Target density for Al2SbP (P-4m2): search over strain along [100] under uniaxial stress

We search for the strain along [100] under uniaxial stress that brings the density of Al2SbP (P-4m2) to 3.39 g/cm³, allowing 0.01 g/cm³, using PET-OMat-S in UPET. The available runs cover -2.4, -1.2, 0, +1.2 and +2.4 % and no other settings.

At 0 %, the first result is 3.41 g/cm³. The value so far is too high. Since stretching a crystal usually lowers its density, the next run moves to +2.4 %. It gives 3.37 g/cm³. From the last two runs, a linear estimate gives +1.2 %. At +1.2 %, the closest available setting, the result is 3.39 g/cm³. This is within the tolerance, so the search stops here.